Calculations with PET-OMat-S in UPET serve to find the biaxial strain in the (0001) plane at which the mean nearest-neighbour distance of ZrTiN2 (R-3m) equals 2.185 Å within 0.002 Å. Runs could be performed at -1, 0, +1 and +2 % and at no other settings.

The initial run at +1 % yields 2.207 Å.

Since stretching a crystal usually moves its atoms apart and the present value is too high, −1 % is the natural next setting. It yields 2.185 Å. With this value inside the tolerance, no further runs are needed.